# A search over the pressure for a target density of Zr3NbO8 (R-3m)

The aim is to find the pressure at which the density of Zr3NbO8 (R-3m) equals 6.311 g/cm³ to within 0.010 g/cm³. I use SevenNet-0 calculations carried out with SevenNet. Only the settings 0, 2.5, 5 and 7.5 GPa could be computed, so the answer has to be chosen from among them.

I begin at 0 GPa, where I find 6.111 g/cm³. At this point my result was too low. It is known that pressure raises the density, so the next setting I chose was 2.5 GPa, and it yielded 6.180 g/cm³.

A linear estimate from the last two points gives about 7.2 GPa. I therefore run at 7.5 GPa, the nearest available setting, and get 6.314 g/cm³. This matches the target of 6.311 g/cm³ within the tolerance, so I stopped the search after three runs.

The table below lists all runs described above, in the order in which I performed them.

```
pressure (GPa),density (g/cm³)
0,6.111
2.5,6.180
7.5,6.314
```